### Determination of the pressure yielding a specified lattice parameter c for Ru4SiGe (P-6m2)

For Ru4SiGe (P-6m2), the pressure that brings the lattice parameter c to 5.3050 Å within 0.0030 Å was sought through calculations with MACE-MPA-0 in MACE 0.3.16. Results can be obtained at 0, 2, 4 and 6 GPa, and at no other settings.

The search was begun at 0 GPa, where 5.3422 Å was obtained. Because pressure usually shortens the lattice parameters, a value that is too high indicates on which side the next setting should lie. Accordingly, 2 GPa was tried, with a result of 5.3228 Å.

A linear estimate from the last two runs places the target near 3.8 GPa. The run was made at 4 GPa, the closest setting available, and gave 5.3045 Å. This result is within the tolerance, so the search was concluded.